### Search over strain along [0001] under uniaxial stress for a target density in SiGe (P3m1)

At which strain along [0001] under uniaxial stress does the density of SiGe (P3m1) come to 3.95 g/cm³, to within 0.01 g/cm³? Calculations with PBEsol in GPAW 26.7.0 are used to answer this. Calculations are available only at the following settings: -2, -1, 0, +1 and +2 %.

The search begins at 0 %, where the result is 3.90 g/cm³. So far the result is too low. It is known that stretching a crystal usually lowers its density. The search therefore moves to −1 %, which yields 3.92 g/cm³.

Linear estimation from the two latest results suggests a setting of about −2.5 %. The nearest one available, −2 %, returns 3.95 g/cm³. This lies within the tolerance around the target of 3.95 g/cm³, and the search ends after three runs.